Which biaxial strain in the (11-20) plane gives CdSnO3 (R32) a strain normal to the plane of 0.78 %, within 0.20 %? Calculations with CHGNet 0.3.0, carried out in the chgnet package, settle this. The accessible settings are limited to -1.6, -0.8, +0.8 and +1.6 %.

Starting at -1.6 %, the calculation returns 1.77 %.

So far the value is too high. The relevant fact is that a crystal that is stretched in a plane usually gets thinner across it. Accordingly, -0.8 % is tried next. Its result is 0.88 %.

With this value the target is reached within the tolerance. The search is complete.